### Exercise: the volume per atom of MgZnO2 (P3m1) as a function of the biaxial strain in the (0001) plane

Using UPET 0.3.1 and PET-OMat-S, we search for the biaxial strain in the (0001) plane at which MgZnO2 (P3m1) reaches a volume per atom of 12.261 Å³ within 0.030 Å³. Calculations are available only at the following settings: -1, 0, +1 and +2 %.

The first run, at 0 %, gives 12.309 Å³.

So far the result is too high. We know that stretching a crystal usually gives it more volume. Following that, the next run uses -1 % and yields 12.175 Å³. Here the search ends without success. The results for -1 % and 0 %, two neighbouring settings, bracket the target of 12.261 Å³, and neither is close enough. We report 0 % as the closest, with 12.309 Å³. A straight line between the two would reach the target at about -0.4 %.